We look for a crystal with an effective electron mass of 0.259 mₑ, within 0.050 mₑ, among 12 crystals of four elements. Each candidate is calculated separately with PBE, using CP2K 2026.2. All crystals were first relaxed with r2SCAN, and the calculations were then performed on the relaxed structures.

Previous calculations supply the minimum direct gap of all candidates, as shown in the table below.

| candidate | minimum direct gap (eV) |
|---|---|
| Zn2Cd4Se3S3 (P3m1) | 0.7 |
| ScHf2TaO8 (I-4) | 4.1 |
| ScAlIn2N4 (Cm) | 1.4 |
| LaMgAlO4 (I4mm) | 2.7 |
| K3NaSe2O6 (P-3) | 4.7 |
| Zn2SiGeN4 (P2_1) | 2.8 |
| Sn4Te2SeS (Pm) | 0.8 |
| KLaZr2O6 (P4/mmm) | 3.2 |
| ScTaPb2O6 (Pmm2) | 2.7 |
| LaY5Al2O12 (Cm) | 4.6 |
| Li2TaNbO6 (Pmm2) | 2.6 |
| Ba2NbBiO6 (I4/m) | 2.2 |

Among crystals of four elements, a larger minimum direct gap has mostly gone together with a larger effective electron mass in earlier results, and the search uses this as a guide.

The first candidate is Zn2Cd4Se3S3, and its effective electron mass comes out as 0.099 mₑ. The value is below the target. The next candidate therefore has a larger minimum direct gap: ScAlIn2N4, at 1.4 eV, gives 0.211 mₑ. This crystal meets the requirement, and the search is complete after two runs.